Finding the pressure that gives ScAlGaInAs4 (Pm) a target density

Question: at which pressure does the density of ScAlGaInAs4 (Pm) reach 4.613 g/cm³, within 0.007 g/cm³? Calculations with PET-OMAD-S in UPET 0.3.1 answer it. We can run at 0, 0.5, 1 and 2 GPa only.

The first run, at 0.5 GPa, gives 4.593 g/cm³. Pressure raises the density. With the current value too low, the next setting is 2 GPa, which yields 4.699 g/cm³. Drawing a straight line through the last two results puts the target near 0.78 GPa. The closest available setting is 1 GPa, which gives 4.629 g/cm³. The results for 0.5 GPa and 1 GPa lie on either side of the target 4.613 g/cm³, but neither is within tolerance. The closest is 1 GPa at 4.629 g/cm³. A straight line between the two results reaches the target at about 0.78 GPa.